# Finding the biaxial strain in the (010) plane that gives TiW (Cmmm) the right density

To settle which biaxial strain in the (010) plane yields a density of 11.824 g/cm³ for TiW (Cmmm), within 0.020 g/cm³, a series of PBE calculations was run in CP2K 2026.2. Because runs can only be performed at -0.8, 0, +0.8 and +1.6 %, the question comes down to choosing among these settings.

The first run, at 0 %, gives 11.916 g/cm³.

It is known that stretching a crystal usually lowers its density. Since the value found so far is too high, the search shifts accordingly to +1.6 %, where the result is 11.708 g/cm³.

A linear estimate from the last two runs points to roughly +0.71 %, so the next run uses the nearest available setting, +0.8 %, and yields 11.812 g/cm³.

This is within the tolerance of the target value, so no further runs are needed.